For Si2GeSn (Pmm2), the biaxial strain in the (001) plane is varied until the density comes to 4.213 g/cm³ within 0.007 g/cm³. Method: PBEsol, program: Quantum ESPRESSO. Runs are possible only at the following settings: 0, +0.75, +1.5 and +2.25 %.

Run 1, at 0 %: 4.309 g/cm³. The value so far is too high. Since stretching a crystal usually lowers its density, the next setting was taken on the side this indicates: +0.75 %, which gave 4.270 g/cm³. A straight line through the last two runs reaches the target at about +1.85 %. The nearest available setting, +1.5 %, gives 4.235 g/cm³. By a straight line through the two latest results, the target lies at about +1.97 %. The run at +2.25 %, nearest to it, gives 4.201 g/cm³. The results for the neighbouring settings +1.5 % and +2.25 % enclose the target of 4.213 g/cm³, but neither lies within the tolerance, so no suitable setting was found. The nearer of the two is +2.25 %, which gave 4.201 g/cm³. Interpolating linearly, the target is reached at about +1.99 %.